Task: find the pressure at which SiGe2C (P3m1) has a lattice parameter a of 3.5057 Å, give or take 0.0100 Å. Each run uses r2SCAN in VASP 6.6.1. We can only run the calculations at 0, 4, 8, 12 and 16 GPa.

The first run is at 8 GPa. It gives 3.5938 Å. The current value is too high. It is known that pressure usually shortens the lattice parameters. This points towards 16 GPa, which gives 3.5032 Å. The result falls within the tolerance. No further runs are needed.